**Screening crystals that contain phosphorus for a target band gap**

Here we search 15 crystals that contain phosphorus for a band gap of 2.23 eV, allowing 0.08 eV either way. Every calculation is an HSE06 run in PySCF, made for one candidate before moving on. The crystal structures had been relaxed beforehand with PBEsol. Each candidate's mean atomic mass is available in advance, and the values are set out below.

```
candidate      structure  mean atomic mass (u)
Ga2AsP              P3m1                    61
Al4As3P             Amm2                    45
Al2InAsP2          I-4m2                    51
In4AsP3             Amm2                    78
GaInAsP             P3m1                    73
AlInAsP             Pmm2                    62
In4SbAs2P           Pmm2                    95
Al2In2Sb3P          Pmm2                    85
Ga4As3P             Amm2                    67
In3As2P             P3m1                    88
Al2In2Bi3P          Pmm2                   118
Al3AsP2            I-4m2                    36
Al2GaInSbAsP2         Pm                    62
ScGaP2              P3m1                    44
Al4SbAs2P           Amm2                    51
```

Among crystals that contain phosphorus, a higher mean atomic mass has mostly gone with a smaller band gap in earlier results, and this guides which candidate to try.

The search opens with Al2In2Sb3P, which gives 0.99 eV. The target has not been reached, and so the next choice is Al4As3P, with a lower mean atomic mass (45 u). This gives 2.06 eV. A straight line through the last two results puts the target at a mean atomic mass of about 39 u. Of the candidates left, Al3AsP2 (36 u) comes nearest, and it gives 2.23 eV. This is the crystal we were looking for, so the search ends here.